The aim is to find, among 15 crystals that contain magnesium, one with an effective electron mass of 0.26 mₑ within 0.02 mₑ. Candidates are calculated one at a time with r2SCAN in the unnamed code.

For each candidate, previous calculations provide the minimum direct gap, as shown below.

| candidate | minimum direct gap (eV) |
|---|---|
| Lu2MgHfO6 (R3) | 5.17 |
| Mg4HfSiO8 (F-43m) | 5.24 |
| Ca2MgO3 (P-3m1) | 5.18 |
| MgSnO3 (R-3) | 3.74 |
| Mg4CdO5 (I4/m) | 4.02 |
| Ca3Mg3N4 (P2/m) | 0.84 |
| MgHf2ZnO6 (R3) | 5.24 |
| Mg2Cd3Te3Se2 (Cm) | 1.63 |
| CaMgC4 (Cmmm) | 2.98 |
| Mg3Zn2S5 (I4/mmm) | 1.87 |
| MgAg2SnS4 (I-42m) | 0.97 |
| MgSiAs2 (I-42d) | 1.53 |
| Ca2MgSe3 (Cc) | 3.55 |
| Mg2C (antifluorite) | 1.96 |
| MgO (rock salt) | 5.68 |

Among crystals that contain magnesium, a larger minimum direct gap has in earlier results mostly gone with a larger effective electron mass. The search makes use of this. The first candidate is Mg2Cd3Te3Se2, whose effective electron mass comes out as 0.15 mₑ. The result falls short of the target, so the search turns to a larger minimum direct gap. With CaMgC4, whose minimum direct gap is 2.98 eV, the value is 0.48 mₑ. A straight line through the last two results puts the target at a minimum direct gap of about 2.08 eV. Of the candidates left, Mg2C comes nearest (1.96 eV), and it gives 0.27 mₑ. This crystal is the one sought, and the search ends here.